We have 13 sheets that contain tin and want one with an electron affinity of 3.63 eV, give or take 0.09 eV. Each candidate gets its own HSE06@PBE calculation in GPAW. The structures come from an earlier relaxation with r2SCAN+rVV10. The table below shows the band gap of every candidate, taken from earlier calculations.

| candidate | form | band gap (eV) |
|---|---|---|
| MgSnP2S6 | 2 layers | 2.435 |
| NbSn2BiO6 | single layer | 3.931 |
| GeSnSeS | 2 layers | 1.314 |
| SnSe | single layer | 1.548 |
| GeSnSb4Te8 | 2 layers | 0.681 |
| SnPHO3 | 2 layers | 4.610 |
| GeSnS3 | 2 layers | 2.382 |
| SnBiSbTe4 | 2 layers | 0.721 |
| HfSnO3 | single layer | 4.669 |
| SnPS3 | single layer | 2.343 |
| SnPbO2 | single layer | 3.402 |
| Sn2TeSe | single layer | 1.273 |
| GeSnBi4Te8 | single layer | 1.012 |

Earlier results for sheets that contain tin show that those with a larger band gap mostly have a smaller electron affinity. This trend guides the choice of candidates. The first candidate is GeSnSb4Te8, and its electron affinity comes out at 4.04 eV. Too high. We turn to GeSnSeS, whose band gap is larger at 1.314 eV, and obtain 3.69 eV. That matches the target of 3.63 eV, and the search ends after two runs.